Among 13 crystals of space group P-4m2, which one reaches a maximum zone-centre phonon frequency without LO shift of 131.11 cm⁻¹, to within 20.00 cm⁻¹? Candidates are calculated one by one with MACE-MPA-0 in MACE. Each candidate's mean atomic mass is already available and appears in the table below.

| candidate | mean atomic mass (u) |
|---|---|
| TiNb3Ru8 | 95 |
| ScZnAuC2 | 66 |
| Zr2TiNbO8 | 38 |
| Co4Ni3Mo | 63 |
| GaIn5As6 | 91 |
| LuNbO4 | 55 |
| SiSnC2 | 43 |
| Mg2Co3Pt3C2 | 83 |
| ZrSnS4 | 56 |
| AlSbP2 | 53 |
| HfGe2SnO8 | 48 |
| Ni3Cu3Sb2 | 76 |
| GaAu2Sn2Sb | 137 |

Earlier results for crystals of space group P-4m2 show that those with a higher mean atomic mass mostly have a lower maximum zone-centre phonon frequency without LO shift. This guides the choice of the next candidate.

Starting with Ni3Cu3Sb2, the maximum zone-centre phonon frequency without LO shift is 194.66 cm⁻¹. That is too high, so the next candidate should have a higher mean atomic mass: Mg2Co3Pt3C2, with 83 u. It gives 577.49 cm⁻¹. Mg2Co3Pt3C2 does not follow the rule of thumb: its result moved away from the target. So mean atomic mass is not the whole story. The search goes on. Since the value is too high, a higher mean atomic mass is needed. TiNb3Ru8 has 95 u and gives 288.38 cm⁻¹. Too high, so I pick GaAu2Sn2Sb, whose mean atomic mass is higher at 137 u. Its result is 136.96 cm⁻¹. That matches the target of 131.11 cm⁻¹, and the search stops after four runs.